Out of 9 crystals with the spinel structure, which one has a density of 2.613 g/cm³, to within 0.100 g/cm³? I calculated the candidates one by one with MACE-MPA-0 in MACE. Here is the mean atomic mass of every candidate, which is already available.

```
candidate  mean atomic mass (u)
Mn2ZnTe4                  97.95
Co2NiS4                   43.54
Mg2SiO4                   20.10
MgSc2S4                   34.64
MnRh2O4                   46.39
CdAl2O4                   32.91
Sc2CdO4                   38.05
FeNi2Te4                  97.66
Na2WO4                    41.97
```

Earlier results show that, for crystals with the spinel structure, those with a higher mean atomic mass mostly have a higher density. The choice of candidates follows this.

The first candidate is Mn2ZnTe4, with a density of 5.840 g/cm³. Since the result is too high, I moved to a crystal with a lower mean atomic mass, namely MgSc2S4 (34.64 u), which gives 2.616 g/cm³. That is within tolerance, so this crystal is the answer to the search.